One candidate at a time, PBE calculations in VASP give the density of 13 crystals that contain carbon until one reaches 6.2 g/cm³, within 0.3 g/cm³.

Already at hand is the mean atomic mass of every candidate:

| candidate | mean atomic mass (u) |
|---|---|
| BC (Ima2) | 11 |
| B2C (I4/mmm) | 11 |
| Hf3C2 (C2/m) | 112 |
| NaYC (P4/nmm) | 41 |
| Nb3C5 (P4/mmm) | 42 |
| MgC2 (rutile) | 16 |
| SiC4 (P4/mmm) | 15 |
| Mg3Co2C (P4/mmm) | 34 |
| MgTl2PtC6N6 (Fm-3m) | 49 |
| ZrHf2C3 (P-3m1) | 81 |
| B3C (P6_3/mcm) | 11 |
| LiC4 (Cmmm) | 11 |
| CCl2F2 (P-3m1) | 24 |

For crystals that contain carbon, a higher mean atomic mass has mostly come with a higher density in earlier results, and the choice uses this.

BC comes first, with a density of 2.5 g/cm³. To bring the value up, the next candidate has a higher mean atomic mass: Nb3C5 (42 u). It returns 6.2 g/cm³. This is the crystal that was looked for.